### Finding the biaxial strain in its plane that gives Sn3Se2S4 (single layer) a chosen minimum direct gap

Calculations with WC, run in FLEUR MaX-R8.1, can tell us at which biaxial strain in its plane the minimum direct gap of Sn3Se2S4 (single layer) comes to 0.99 eV, within a tolerance of 0.01 eV. The atomic positions and cell shapes come from an earlier relaxation with r2SCAN, a different method from the one used for the values themselves. The calculations can only be carried out at a fixed set of settings, namely 0, +0.75, +1.5 and +3 %.

Starting at 0 %, the calculation returns 0.97 eV. The first run already used a setting at one end of the available range, and its result came out too low. That leaves only settings on one side to try, so the next run uses +1.5 %. It gives 1.02 eV. A straight line through the last two runs reaches the target at about +0.60 %. The nearest available setting is +0.75 %, which gives 0.99 eV. With this, the target of 0.99 eV is met within the tolerance, and no further runs are needed.